We sought the pressure at which the volume per atom of ZnS (P6_3mc) reaches 18.52 Å³ within 0.05 Å³, using PBEsol calculations in the unnamed code. Calculations are available only at the following settings: 0, 1.5, 3 and 4.5 GPa.

The first run, at 0 GPa, gives 19.21 Å³. It is known that pressure lowers the volume per atom. As the value so far was too high, the search moved to 1.5 GPa, where the result was 18.87 Å³.

Drawing a straight line through the two most recent runs gives an estimate of about 3.0 GPa. The nearest setting available is 3 GPa, which yields 18.55 Å³. The result is within the tolerance, so no further runs were required.